### Screening crystals of space group F-43m for a target Debye temperature

Candidates: 11 crystals of space group F-43m. Target Debye temperature 497 K ± 10 K. One calculation per candidate, SevenNet-0, SevenNet 0.13.0.

Known mean atomic mass for all candidates:

```
candidate   mean atomic mass (u)
NaLuRhSb                  105.66
TaCoW2                    151.89
BeWO4                      42.81
SnSiO4                     35.13
ZnIn4HgO8                  60.95
TaNbMn4                    82.27
TiNbFe4                    60.69
ZnAl4CdO8                  29.55
BaNaHfNbO6                 52.77
TiTaW2                    149.12
YHfNi4                     83.69
```

Guide for the search: in earlier results for crystals of space group F-43m, Debye temperature mostly falls as mean atomic mass rises, a higher mean atomic mass going with a lower Debye temperature. The first candidate, TiTaW2, gives 190 K. Below target, so lower mean atomic mass next: BaNaHfNbO6, mean atomic mass 52.77 u, gives 495 K. Accepted as the crystal looked for. Total: two runs.